### Adjusting the mean nearest-neighbour distance of Si4GeSn3 (Cm) by biaxial strain in the (001) plane

This section follows a search for the biaxial strain in the (001) plane at which the mean nearest-neighbour distance of Si4GeSn3 (Cm) equals 2.519 Å within 0.002 Å, using PBE in VASP. We cannot choose the setting freely, because runs are possible only at -1.2, 0, +1.2 and +2.4 %.

Our first run is at 0 %. It gives 2.506 Å. Our current result is too low. We know from physics that stretching a crystal usually moves its atoms apart. This points to +2.4 % as the next setting, and the calculation gives 2.531 Å. The linear estimate from the last two runs is about +1.2 %. The nearest available setting is +1.2 %, and there the value is 2.519 Å. This agrees with the target within the tolerance, which concludes the search.

All of the runs discussed so far are collected in the following table in the order they were carried out.

| strain (%) | mean nearest-neighbour distance (Å) |
|---|---|
| 0 | 2.506 |
| 2.4 | 2.531 |
| 1.2 | 2.519 |